## Finding the thickness of a hydrogen-capped film with (110) faces at which SiGe (zinc blende) reaches a given minimum direct gap

I looked for the thickness of a hydrogen-capped film with (110) faces at which the minimum direct gap of SiGe (zinc blende) comes to 1.9 eV, within 0.1 eV, using HSE06 in VASP 6.6.1. The geometries come from a prior relaxation with PBE. The available settings for runs are 4, 7.9, 11.9 and 15.8 Å, and no others.

Run one, at 11.9 Å: 1.6 eV. Too low. One point does not tell which way to move, so the next run is at 7.9 Å and gives 1.9 eV. This meets the target of 1.9 eV within the tolerance, and the search stops after two runs.